The question is at which share of Al replaced by Sc the mean nearest-neighbour distance of Al2GaBN4 (Aem2) reaches 1.753 Å, within 0.001 Å. Calculations with MACE-MPA-0 in MACE answer it. Runs are available only at 0, 25, 50 and 100 %.

Starting at 25 %, the calculation gives 1.740 Å.

The result is too low. To learn the direction, a second run is made at 0 %. It gives 1.737 Å.

The step went the wrong way, so the search turns back. The run at 100 % gives 1.760 Å.

A straight line through the last two results meets the target near 70 %. The run at 50 % gives 1.752 Å.

No further runs are needed. The tolerance is met.